Strain normal to the plane of NiRu (P3m1) as a function of biaxial strain in the (0001) plane

Sought: the biaxial strain in the (0001) plane that gives NiRu (P3m1) a strain normal to the plane of -0.9 % ± 0.1 %. Method: PET-OMat-S. Program: UPET. Calculations are available only at -1.6, -0.8, +0.8 and +1.6 %.

Starting at +0.8 %, the value obtained is -0.5 %. The result is too high. The next setting, +1.6 %, was taken on the side indicated by the fact that a crystal that is stretched in a plane usually gets thinner across it. It gave -0.9 %. This satisfies the tolerance for the target value -0.9 %, and the search ends after two runs.